Adjusting the biaxial strain in the (001) plane until GeSn3O8 (C2/m) has the required minimum direct gap

Goal: find the biaxial strain in the (001) plane at which GeSn3O8 (C2/m) has a minimum direct gap of 0.92 eV (±0.04 eV). All runs used revTPSS in VASP 6.6.1. The crystal structures used here were relaxed with PBEsol first. Runs are only available at -3, -1.5, 0, +1.5 and +3 %.

The first run, at 0 %, gives 1.09 eV. That is too high, and one run doesn't tell which way to go, so I tried +3 %: 0.75 eV. A straight line through the last two runs reaches the target at about +1.5 %. The nearest available setting is +1.5 %, which gives 0.91 eV. That is close enough, so the search stops after three runs.